At which biaxial strain in the (001) plane does the minimum direct gap of Mg3Zn2Cd3O8 (Pmm2) come to 1.153 eV, within 0.003 eV? Calculations with PBE in SIESTA 5.4.2 are used to answer this. The structures used had previously been relaxed with r2SCAN. Calculations are available only at the following settings: -3, -1.5, 0, +1.5 and +3 %.

The search begins at 0 %, which gives 1.135 eV. The value is too low. As a single run gives no direction, a second is made at +3 %, giving 1.056 eV. The last step went the wrong way, so the next run is at -1.5 %, on the other side. It gives 1.154 eV. The result agrees with the target of 1.153 eV within the tolerance, so the search stops here.